Target ionisation energy for ZrHfS4 (single layer): search over biaxial strain in its plane

For ZrHfS4 (single layer), the biaxial strain in its plane giving an ionisation energy of 6.652 eV within 0.020 eV is located by calculations with r2SCAN in VASP. Runs can be performed at -3, -1.5, 0, +1.5 and +3 %, and at no other setting.

Run 1 is made at 0 % and gives 6.765 eV.
The result exceeds the target. To establish the direction, a second run is made at -1.5 %. It gives 6.650 eV.
The result agrees with the target of 6.652 eV within the tolerance, so no further runs were made.